Which of 9 chlorine-doped crystals has a change in volume per atom of 3.0 %, within 0.2 %? The change in volume per atom is calculated with SevenNet-0+D3(BJ) in SevenNet 0.13.0, one candidate at a time.

Earlier calculations provide these distances to the site's neighbours for the candidates:

```json
[
  {"candidate": "HgO", "crystal structure": "Pnma", "defect": "Cl-doped, cell of 32 atoms", "mean distance to neighbours (Å)": 2.446},
  {"candidate": "WSe2", "crystal structure": "P6_3/mmc", "defect": "Cl-doped, −0.5% biaxial strain in the (0001) plane, cell of 24 atoms", "mean distance to neighbours (Å)": 2.540},
  {"candidate": "ZrSe2", "crystal structure": "CdI2 type", "defect": "Cl-doped, +0.75% biaxial strain in the (0001) plane, cell of 27 atoms", "mean distance to neighbours (Å)": 2.690},
  {"candidate": "Ga3PO7", "crystal structure": "R3m", "defect": "Cl-doped, cell of 33 atoms", "mean distance to neighbours (Å)": 1.979},
  {"candidate": "BiSe", "crystal structure": "P-3m1", "defect": "Cl-doped, cell of 36 atoms", "mean distance to neighbours (Å)": 2.991},
  {"candidate": "W3MoSe3S5", "crystal structure": "P3m1", "defect": "Cl-doped, cell of 36 atoms", "mean distance to neighbours (Å)": 2.520},
  {"candidate": "SiGeO4", "crystal structure": "Cmmm", "defect": "Cl-doped, cell of 24 atoms", "mean distance to neighbours (Å)": 2.351},
  {"candidate": "Mo2Se3S", "crystal structure": "P3m1", "defect": "Cl-doped, cell of 24 atoms", "mean distance to neighbours (Å)": 2.519},
  {"candidate": "KBe2BO3F2", "crystal structure": "R32", "defect": "Cl-doped, cell of 36 atoms", "mean distance to neighbours (Å)": 1.983}
]
```

Among chlorine-doped crystals, earlier results link a larger distance to the site's neighbours to a smaller change in volume per atom in most cases. The search uses this.

1. First calculated is Cl-doped Mo2Se3S: 1.0 %.
2. The value falls short of the target, which points to a smaller distance to the site's neighbours. Cl-doped SiGeO4, with 2.351 Å, gives 13.7 %.
3. Too high, so the search moves to a larger distance to the site's neighbours and takes Cl-doped HgO (2.446 Å), which yields 5.7 %.

The search closes here. From the results and the rule used to pick candidates, the wanted distance to the site's neighbours lies between 2.446 Å and 2.519 Å, and none of the untried crystals has a value in that range. Closest so far: Cl-doped Mo2Se3S, with 1.0 %.